We look for a crystal among 13 crystals that contain molybdenum whose formation energy is -0.208 eV/atom, to within 0.040 eV/atom. Each candidate is calculated separately with PBEsol, using Quantum ESPRESSO 7.5.

For each candidate, the volume per atom is known from previous calculations, as listed here.

```
candidate          volume per atom (Å³)
PtMoGe (I4mm)                    15.136
Ta3MoC4 (Pm-3m)                  10.743
AlPtMo6 (Pm-3)                   15.078
HfTi2MoSi4 (Pmm2)                14.906
TiW2MoGe8 (Pm)                   15.699
Ti2VMoSi4 (Pmmm)                 13.792
W6Mo (C2/m)                      15.627
W2Mo (I4/mmm)                    15.552
WMo2N (P6_3/mmc)                 12.938
AgMo3 (P4/mmm)                   15.705
HfNb2MoN4 (Pmm2)                 10.480
TaW2Mo (Cmm2)                    15.971
TiMoCN (Pm)                       9.836
```

To guide the choice, we rely on a trend seen in earlier results for crystals that contain molybdenum: where the volume per atom is larger, the formation energy is mostly higher as well. The first calculation, for Ti2VMoSi4, gives -0.460 eV/atom. That is too low, so a crystal with a larger volume per atom is next: AlPtMo6, with a volume per atom of 15.078 Å³. It gives -0.197 eV/atom. This crystal is therefore the one we were looking for, and the search ends after two runs.